A screen of crystals of space group Cc that contain oxygen for a chosen bulk modulus

This search covered 12 crystals of space group Cc that contain oxygen and sought a bulk modulus of 61 GPa, within 4 GPa. Each candidate was calculated individually with MACE-MPA-0 using MACE.

The formation energy of each candidate, known from earlier calculations, is listed below.

```
candidate,formation energy (eV/atom)
Ge2PNO,-0.43
ScAlO3,-3.35
ZrSiN2O,-1.77
AsPO5,-1.64
Sc4Ga2Ge3O15,-2.64
ZrTiN2O,-2.02
TaSbO5,-2.23
HfSiN2O,-1.89
Lu4NbAlO10,-3.45
Na4PbO3,-1.38
TiSiN2O,-1.74
TiGeN2O,-1.23
```

The selection relied on a trend observed earlier for crystals of space group Cc that contain oxygen: where the formation energy was higher, the bulk modulus was mostly lower.

We began with ZrTiN2O, which gave 170 GPa.

The result exceeded the target, so a candidate with a higher formation energy was calculated next. For Ge2PNO, with -0.43 eV/atom, the result was 50 GPa.

This result was too low, so a crystal with a lower formation energy was taken next: TiGeN2O, with -1.23 eV/atom, gave 59 GPa.

This value fell within the tolerance, so the crystal was accepted and the search was concluded.